Goal: find the thickness of a film with (100) faces at which Al2CuAgTe4 (I-42m) has a mean nearest-neighbour distance of 2.56 Å, within 0.01 Å. We use HSE06 calculations in the unnamed code. Values are available at 6.1, 9.1, 12.1 and 15.2 Å. Other settings have no entries.

Run 1 is at 15.2 Å. The result is 2.59 Å. The first run used a setting at one end of the range. Its result was too high. Only settings on one side are left. The next run uses 9.1 Å and gives 2.56 Å. The result is within the tolerance, so no further run is needed.